# Identifying a crystal with the required formation energy among crystals that contain titanium

The aim is to identify which of 11 crystals that contain titanium has a formation energy of -0.830 eV/atom, within 0.100 eV/atom. The formation energy is calculated for one candidate at a time, using SevenNet-0 in SevenNet. Earlier calculations provide the mean nearest-neighbour distance for every candidate, as summarised in the following table.

```json
[
  {"candidate": "ZrTi3O8", "structure": "Pm", "mean nearest-neighbour distance (Å)": 1.88},
  {"candidate": "Ti3Mn4Mo", "structure": "Fmmm", "mean nearest-neighbour distance (Å)": 2.57},
  {"candidate": "TiAl2Ir", "structure": "I-4m2", "mean nearest-neighbour distance (Å)": 2.76},
  {"candidate": "TiNbC2", "structure": "R-3m", "mean nearest-neighbour distance (Å)": 2.20},
  {"candidate": "ZrHf2TiO8", "structure": "P1", "mean nearest-neighbour distance (Å)": 2.00},
  {"candidate": "LaScTiSnO6", "structure": "F-43m", "mean nearest-neighbour distance (Å)": 2.14},
  {"candidate": "ZrTi2NbO8", "structure": "Imm2", "mean nearest-neighbour distance (Å)": 1.99},
  {"candidate": "TiTa2", "structure": "P-3m1", "mean nearest-neighbour distance (Å)": 2.79},
  {"candidate": "TiNiCu2", "structure": "F-43m", "mean nearest-neighbour distance (Å)": 2.54},
  {"candidate": "TiVMoN3", "structure": "P3m1", "mean nearest-neighbour distance (Å)": 2.07},
  {"candidate": "ZrTiSn2O8", "structure": "I-4", "mean nearest-neighbour distance (Å)": 1.98}
]
```

Earlier results for crystals that contain titanium show that those with a larger mean nearest-neighbour distance mostly have a higher formation energy. This relation is used to guide the choice of candidates.

TiTa2 is taken as the first candidate. The calculated formation energy is -0.009 eV/atom.

As the result is too high, a candidate with a smaller mean nearest-neighbour distance is taken next. For Ti3Mn4Mo (2.57 Å), the calculation gives -0.337 eV/atom.

A linear estimate from the two most recent results puts the target near a mean nearest-neighbour distance of 2.24 Å. The nearest remaining candidate is TiNbC2 (2.20 Å), which yields -0.751 eV/atom.

With this result the search is complete after three runs. The crystal matches -0.830 eV/atom within the tolerance.